**Finding the pressure that gives ZrSnSeS3 (P3m1) a chosen change in volume per atom**

At which pressure does the change in volume per atom of ZrSnSeS3 (P3m1) come to −11.27 %, within 0.40 %? We determine this with PBE+D3(BJ) in VASP. The available settings are 1.5, 3, 4.5 and 6 GPa, and no others.

The first run, at 1.5 GPa, gives −3.99 %. A first result above the target at the outermost setting leaves only one direction open. The search therefore turns to 4.5 GPa and finds −9.15 %. A straight line through the two latest results crosses the target near 5.7 GPa. We therefore calculate at 6 GPa, the nearest setting, and get −11.10 %. This lies within the tolerance of the target, so the search ends.